# Search for the biaxial strain in the (110) plane at which BN (zinc blende) reaches a target minimum direct gap

At which biaxial strain in the (110) plane does the minimum direct gap of BN (zinc blende) reach 9.861 eV, within 0.005 eV? Calculations with GFN1-xTB in tblite 0.8.0 answer this. Calculations can be run at -3, -2, -1 and 0 % only.

The search starts at -2 %, with a result of 9.790 eV. This is too low, and one run does not show which way to go. A second run at -3 % gives 9.660 eV.

A straight line through the last two runs reaches the target at about -1.5 %. The nearest available setting, -1 %, gives 9.864 eV. This meets the target within the tolerance. The search ends after three runs.

The following table collects the runs in the sequence in which they were performed.

| strain (%) | minimum direct gap (eV) |
|---|---|
| -2 | 9.790 |
| -3 | 9.660 |
| -1 | 9.864 |